Let us find the strain along [100] under uniaxial stress at which SrRuO3 (I4/mcm) reaches a density of 6.554 g/cm³, to within 0.006 g/cm³. We try settings one at a time, calculating each with VASP 6.6.1 at the PBEsol level. Only the settings -2.4, -1.2, 0, +1.2 and +2.4 % are open to us, so we work with these.

Run one is at +2.4 % and yields 6.541 g/cm³.

The current value is too low, and stretching a crystal usually lowers its density. Both together point to 0 % as the next setting. Running it gives 6.597 g/cm³.

Now the target is bracketed by 0 % and +2.4 %. We pick +1.2 %, between the two, and get 6.569 g/cm³.

Settings +1.2 % and +2.4 % sit next to each other and bracket the target of 6.554 g/cm³, but both results fall outside the tolerance. So there is no setting to report, only the closest one, +2.4 %, which gives 6.541 g/cm³. Interpolating linearly between the two gives an estimate of about +1.8 %.